### Screening of crystals of four elements for a target maximum zone-centre phonon frequency without LO shift

For 15 crystals of four elements, the maximum zone-centre phonon frequency without LO shift is computed one by one with GFN1-xTB using tblite, until a value of 867.63 cm⁻¹ within 20.00 cm⁻¹ is found. Each candidate is listed with its mean atomic mass, which is known beforehand.

| candidate | structure | mean atomic mass (u) |
|---|---|---|
| Ga2InAs2P | I-4m2 | 72.5 |
| AlGa7Sb2As6 | Pm | 75.5 |
| Al2InBAs4 | R3m | 59.9 |
| Al2GaAsP2 | Imm2 | 43.4 |
| InB3As2N2 | P3m1 | 40.6 |
| AlGaInP3 | Cm | 50.7 |
| AlGa3In2P6 | Cm | 54.3 |
| In5AsP3N | Cm | 75.6 |
| Al3GaIn3As7 | R3m | 72.8 |
| Al6GaAs6P | Cm | 50.9 |
| Al2Ga4As3P3 | Pm | 54.2 |
| Al2Ga2SbAs3 | Cm | 67.5 |
| ZrSi4GeN8 | Pm | 27.7 |
| Al3Ga4As6P | I-4m2 | 60.0 |
| Al4SbAsP2 | I-42m | 45.8 |

In earlier results for crystals of four elements, the mean atomic mass and the maximum zone-centre phonon frequency without LO shift mostly change in opposite directions: a higher mean atomic mass is accompanied by a lower maximum zone-centre phonon frequency without LO shift. The choice of candidates follows this trend. The first candidate is Al2Ga4As3P3, and its maximum zone-centre phonon frequency without LO shift comes out as 379.98 cm⁻¹. As the value lies below the target, ZrSi4GeN8 is selected, having a lower mean atomic mass of 27.7 u. It gives 995.99 cm⁻¹. Since the result is too high, a higher mean atomic mass is required. The candidate InB3As2N2 (40.6 u) gives 869.82 cm⁻¹. The search is ended here, since this crystal is the one sought. It was found after three runs.